The question addressed is which pressure gives GaInSb2 (R3m) a maximum zone-centre phonon frequency without LO shift of 213 cm⁻¹ to within 1 cm⁻¹. The answer comes from a series of PBEsol calculations in VASP. Calculations are limited to a fixed set of settings, namely 0, 1, 2 and 4 GPa.

The initial run is made at 0 GPa and returns 207 cm⁻¹. With the starting setting at the edge of what is available and its result below the target, the search can only proceed in one direction. It moves to 1 GPa, where the calculation returns 213 cm⁻¹. With this, the target of 213 cm⁻¹ is met within the tolerance, and no further runs are needed.